### Lattice parameter a of CaGa5 (F-43m) as a function of pressure

This search seeks the pressure at which the lattice parameter a of CaGa5 (F-43m) equals 7.75 Å within 0.01 Å, computed with WC in GPAW. Calculations are available only at 0, 0.5, 1 and 2 GPa.

The run at 0 GPa returns 7.80 Å.

The current value is too high, and pressure usually shortens the lattice parameters. The search therefore moves to 1 GPa, with 7.75 Å.

This is within tolerance of the target, and no further runs are needed.